## Finding the biaxial strain in the (010) plane at which Zn3Pt3Sn2 (Pmm2) reaches a target in-plane stress

Question: at which biaxial strain in the (010) plane does the in-plane stress of Zn3Pt3Sn2 (Pmm2) reach −3.08 GPa, within 0.30 GPa? Calculations with PBEsol in VASP answer it. Runs are possible only at -2, -1, +1 and +2 %.

The first try uses +2 % and yields 3.03 GPa. With the value too high, the search turns to −1 %, because more stretching needs more tensile stress. The run gives −1.75 GPa. A linear estimate places the target at about −1.8 %. Since −2 % is the nearest available setting, the next run uses it and gives −3.25 GPa. The value falls within the tolerance. No further run is needed.